PBE calculations in VASP are used to find at which biaxial strain in the (0001) plane the strain normal to the plane of LiBiO3 (R-3c) equals 1.831 %, within 0.200 %. The accessible settings are limited to -2, -1, +1 and +2 %, and no intermediate values can be run.

Starting at −1 %, the result is 0.924 %. Because a crystal that is stretched in a plane usually gets thinner across it, a value that is too low indicates which side to search next. The choice is −2 %, giving 1.860 %. Here the result falls within the tolerance, which concludes the search. By interpolation, the setting for exactly 1.831 % is about −1.97 %.